Which of 9 crystals of space group Pmm2 has a transverse speed of sound of 3.136 km/s, within 0.070 km/s? The transverse speed of sound is calculated with MACE-MPA-0 in MACE for one candidate at a time.

The mean nearest-neighbour distance of the candidates, as obtained in earlier calculations, is summarised in the following table.

| candidate | mean nearest-neighbour distance (Å) |
|---|---|
| MnCoNi5Pd | 2.52 |
| Co11Rh | 2.47 |
| NiIrW2 | 2.68 |
| FeCo7 | 2.48 |
| Ba2SrHf3O9 | 2.25 |
| LaCeAu2Bi2Sb2 | 3.11 |
| ScHf2Nb | 3.03 |
| NbMoN2 | 2.20 |
| TaCd2SbAs4 | 2.60 |

For crystals of space group Pmm2, earlier results indicate that the mean nearest-neighbour distance and the transverse speed of sound mostly move in opposite directions: a larger mean nearest-neighbour distance tends to accompany a smaller value of transverse speed of sound. The choice of candidates follows this.

Starting with LaCeAu2Bi2Sb2, the transverse speed of sound is found to be 1.626 km/s. This result is too low, so the next candidate has a smaller mean nearest-neighbour distance: NiIrW2, with 2.68 Å. It gives 2.558 km/s. A straight line through the previous two results reaches the target at a mean nearest-neighbour distance of about 2.41 Å. Calculating Co11Rh, the closest remaining candidate at 2.47 Å, gives 3.194 km/s. This crystal matches the target 3.136 km/s, so the search stops here after three runs.